Calculations with PBEsol in VASP 6.6.1 are used to find at which pressure the mean nearest-neighbour distance of Nb2AsNO (P2/m) comes to 2.1735 Å, within 0.0010 Å. The available settings are 0, 2, 4 and 6 GPa. No other settings can be run.

A first calculation at 0 GPa yields 2.1816 Å. The value so far is too high. Since pressure usually brings the atoms closer together, the next setting is 4 GPa. It gives 2.1650 Å. From a straight line through the last two points, the target lies at about 2.0 GPa. The run at 2 GPa gives 2.1730 Å. That is close enough to 2.1735 Å. No further runs are needed.